**Search over thickness of a film with (100) faces for a target work function of CaNiGe (P4/nmm)**

At which thickness of a film with (100) faces does the work function of CaNiGe (P4/nmm) reach 3.228 eV, within 0.006 eV? PBEsol calculations in the unnamed code are used to find out. Runs are restricted to 6.2, 8.3, 10.3 and 12.4 Å, with no intermediate settings possible.

At 10.3 Å, the first calculation yields 3.341 eV.

This is too high, and one run does not show which way to go. A second run at 12.4 Å gives 3.345 eV.

The last step went the wrong way, so the next run is at 8.3 Å, on the other side. It gives 3.325 eV.

The change was in the right direction but too small, so the next run is at 6.2 Å. It gives 3.224 eV.

The tolerance is met, and the search concludes.